Here we search for the pressure that gives InAgAu2Sn (P3m1) a mean nearest-neighbour distance of 2.82 Å, within 0.01 Å, using PBE in VASP 6.6.1. The choice is limited to 0, 2, 4 and 6 GPa, the only settings at which runs can be made.

Start with 4 GPa: the result is 2.76 Å. The current value is too low. Since pressure usually brings the atoms closer together, we choose 0 GPa, and the result is 2.82 Å. This is within the tolerance, so the search stops here.